### Searching crystals that contain lead for a target maximum zone-centre phonon frequency without LO shift

The question is which of 10 crystals that contain lead has a maximum zone-centre phonon frequency without LO shift of 155.0 cm⁻¹, within 20.0 cm⁻¹. We calculate the maximum zone-centre phonon frequency without LO shift one candidate at a time with PBE in VASP 6.6.1.

Each candidate's mean atomic mass is known beforehand and is listed here.

\begin{tabular}{lr}
\hline
candidate & mean atomic mass (u) \\
\hline
MgPbO3 (R3c) & 55.90 \\
SnPbO3 (P4mm) & 74.78 \\
Si2Pb (I-4m2) & 87.79 \\
Pb4SeS3 (Pm-3m) & 125.49 \\
CsLiPb2Cl6 (P4/mmm) & 76.70 \\
Li2AlPb (P4/mmm) & 62.02 \\
Mg2PbP2 (P-4m2) & 63.55 \\
PbBr2 (rutile) & 122.34 \\
TiSnPb2O6 (Fm-3m) & 67.70 \\
PbF2 (fluorite) & 81.73 \\
\hline
\end{tabular}

Among crystals that contain lead, those with a higher mean atomic mass mostly have a lower maximum zone-centre phonon frequency without LO shift, judging by earlier results. That shapes which candidate we try. For the first candidate, Li2AlPb, the maximum zone-centre phonon frequency without LO shift is 337.8 cm⁻¹. Above target, so on to PbF2, where the mean atomic mass is higher (81.73 u). It gives 239.7 cm⁻¹. Too high. Next is Si2Pb, whose mean atomic mass is higher at 87.79 u, and it gives 397.2 cm⁻¹. Si2Pb moved us further from the target, contrary to the rule of thumb. So mean atomic mass alone does not decide it, and we continue. Since the value is too high, we try PbBr2, which has a higher mean atomic mass of 122.34 u. Result: 141.0 cm⁻¹. That matches the target of 155.0 cm⁻¹, and the search ends with this crystal.